Finding the share of Al replaced by Si that gives AlRu (CsCl type) a set lattice parameter a

Goal: a lattice parameter a of 2.9605 Å ± 0.0050 Å for AlRu (CsCl type), by varying the share of Al replaced by Si. Calculations: PBEsol, Quantum ESPRESSO. The calculations can be run at 0, 25, 50, 75 and 100 % and at no other setting.

A first run at 50 % yields 2.9307 Å.

This is too low. To find the direction, a second run at 100 % gives 2.9094 Å.

Wrong direction, so the next run goes to the other side, at 25 %: 2.9517 Å.

A straight line through the last two runs reaches the target near 9 %. The nearest available setting, 0 %, gives 2.9759 Å.

Result: no setting found. 2.9605 Å falls between the values for 0 % and 25 %. Closest: 25 % (2.9517 Å). Straight-line estimate: about 16 %.

The runs are listed below in the order in which they were made.

| share replaced (%) | a (Å) |
|---|---|
| 50 | 2.9307 |
| 100 | 2.9094 |
| 25 | 2.9517 |
| 0 | 2.9759 |